Determining the biaxial strain in the (100) plane needed for a given density of Si5Ge (C2/m)

We wish to determine the biaxial strain in the (100) plane that brings the density of Si5Ge (C2/m) to 2.817 g/cm³, to within 0.007 g/cm³. The calculations are made in UPET with PET-OMat-S. The available settings are limited to 0, +1.2, +2.4 and +3.6 %, and the answer must be sought among these.

At +3.6 %, the calculated value is 2.687 g/cm³. The value so far is too low. We know that stretching a crystal usually lowers its density, so the next setting to try is +2.4 %. It gives 2.730 g/cm³.

A linear estimate from the last two runs places the target near 0.0 %. The closest setting we can use is 0 %, and there the result is 2.822 g/cm³. With this result the target is met within the tolerance. In total the search required three runs.